The aim of this part of the work was to locate the strain along [0001] under uniaxial stress for which the mean nearest-neighbour distance of WMo2N3 (P-3m1) equals 2.1719 Å within a tolerance of 0.0008 Å. The calculations were carried out with PET-OMat-S in UPET 0.3.1. Since runs are possible only at -1, 0, +1 and +2 %, the answer is restricted to these values.

Starting at +2 %, we obtain 2.1873 Å. It is known that stretching a crystal usually moves its atoms apart. As the current result was too high, this pointed to 0 % as the next setting, and the run there gave 2.1766 Å. Drawing a straight line through the last two points suggests that the target is reached at roughly -0.9 %. At the nearest available setting, -1 %, the calculation yields 2.1720 Å. This value lies within the tolerance, so the search was complete after three runs.